# Which of the crystals that contain tantalum has the wanted maximum zone-centre phonon frequency without LO shift?

Using MACE-MPA-0 in MACE, we search 12 crystals that contain tantalum for one with a maximum zone-centre phonon frequency without LO shift of 167 cm⁻¹, allowing a deviation of 20 cm⁻¹. Candidates are calculated one at a time. The volume per atom of each candidate is known from earlier calculations and is listed below.

| candidate | volume per atom (Å³) |
|---|---|
| TaInGe2O6 (Fm-3m) | 13.65 |
| Ta3Te4 (P6_3/m) | 25.83 |
| TaNiSi2 (Pmn2_1) | 13.05 |
| TaW2Mo3C6 (P3m1) | 10.49 |
| TaNb3CN3 (R3m) | 11.13 |
| TaNb3N4 (Pmm2) | 10.86 |
| TaNbIr2 (P4/mmm) | 16.19 |
| Ta3RuC2 (P6_3/mmc) | 12.97 |
| ZrTa4C5 (Immm) | 11.49 |
| Ta2Te5 (I4/mmm) | 50.60 |
| Ta2NbCo9 (R3m) | 12.19 |
| TaV2MoP4 (P-6m2) | 14.15 |

For crystals that contain tantalum, a larger volume per atom has mostly gone together with a lower maximum zone-centre phonon frequency without LO shift in earlier results, and this helps us decide which candidate to try. We begin with TaNbIr2. Its maximum zone-centre phonon frequency without LO shift comes out as 195 cm⁻¹. Too high. The next choice is Ta3Te4, with a larger volume per atom of 25.83 Å³, and it yields 177 cm⁻¹. With a result this close to 167 cm⁻¹, this crystal is the answer, found after two runs.